# Biaxial strain in the (0001) plane and the mean nearest-neighbour distance of Zr2HfTi2N5 (R-3m)

The question addressed here is at which biaxial strain in the (0001) plane the mean nearest-neighbour distance of Zr2HfTi2N5 (R-3m) comes to 2.1682 Å within 0.0020 Å. Calculations with PBEsol in Quantum ESPRESSO 7.5 provide the answer. Runs can be carried out at -2.4, -1.6, -0.8 and 0 %, and at no other setting.

The first run, at -1.6 %, gives 2.1720 Å. It is known that stretching a crystal usually moves its atoms apart. As the result so far is too high, the search moves to -2.4 %, where the value is 2.1638 Å. The search ends without a setting that satisfies the tolerance. The results for -2.4 % and -1.6 %, adjacent among the available settings, bracket the target of 2.1682 Å without falling within the tolerance of it. The closest result is 2.1720 Å, obtained with -1.6 %. A straight line between the two results meets the target near -1.97 %.